To identify, among 15 crystals that contain sulfur, a crystal with a minimum direct gap of 0.77 eV to within 0.09 eV, HSE06 calculations in VASP 6.6.1 are carried out for one candidate after another. The calculations start from structures that had been relaxed with PBEsol.

The table below gives the mean atomic mass of each candidate, which is known in advance.

```
candidate,mean atomic mass (u)
Cd5Se4S (R3m),91.00
Pb5Se4S (I4/mmm),138.39
BeHgS2 (P3m1),68.43
MgPb2SeS2 (P3m1),96.97
LiAlS2 (P3m1),24.51
SbS2 (C2/c),61.96
CuAgS (Cmcm),67.83
K2LiVS4 (Fddd),33.04
Pb3Se2S (Immm),135.27
Ga2S3 (Cc),47.13
Cu2ZnSnS4 (I-4),54.93
In2CS (R3m),68.43
TiSn3Se2S6 (C2),62.86
Be2Cd3Se4S (I-4m2),70.32
GeSnSeS (R3m),75.59
```

Among crystals that contain sulfur, a higher mean atomic mass has generally gone together with a smaller minimum direct gap in earlier results. The search makes use of this.

1. The first candidate is MgPb2SeS2, whose minimum direct gap comes out at 1.21 eV.
2. The next candidate, Pb3Se2S, has a higher mean atomic mass, namely 135.27 u, since the last result was too high. Its value is 0.72 eV.

This is the crystal that was looked for, and no further candidates need be examined.